## Finding the right pressure for a chosen volume per atom in K2Te (antifluorite)

We look for the pressure that gives K2Te (antifluorite) a volume per atom of 36.692 Å³, within 0.400 Å³. Each run is a PBEsol calculation in Quantum ESPRESSO 7.5. Runs were possible at a fixed set of settings only. These were 0, 1.5, 3 and 4.5 GPa.

At 4.5 GPa, the calculation gives 36.003 Å³.

The search tries 1.5 GPa next and gets 40.332 Å³. The reason for this choice is simple. The value was too low, and pressure lowers the volume per atom.

The runs at 1.5 GPa and 4.5 GPa bracket the target. The next run is at 3 GPa, between them. The result is 37.868 Å³.

So the search stops here. The results for 3 GPa and 4.5 GPa, which are neighbours, enclose 36.692 Å³. Still, neither is within the tolerance. The closer result belongs to 4.5 GPa: 36.003 Å³. A straight line between the two would meet the target at about 3.9 GPa.